On the pressure required for a prescribed elastic constant C11 of PtS (P4_2/mmc)

For PtS (P4_2/mmc), the pressure is sought that yields an elastic constant C11 of 212 GPa, with a tolerance of 2 GPa. Answers are obtained from PBEsol calculations carried out with Quantum ESPRESSO. In the present work, only the settings 0, 3, 6 and 12 GPa were accessible to calculation.

A first calculation is made at 6 GPa, giving 237 GPa. Because the value is too high and one run alone does not reveal which way to proceed, a second calculation at 3 GPa is carried out. It returns 225 GPa.

From a linear estimate through the last two points, the target is expected near -0.2 GPa. We therefore run at 0 GPa, the closest available setting, and obtain 212 GPa. This value lies within the tolerance, and the search therefore ends after three runs.

The table below lists each of the runs discussed, in the order of execution.

| pressure (GPa) | C11 (GPa) |
|---|---|
| 6 | 237 |
| 3 | 225 |
| 0 | 212 |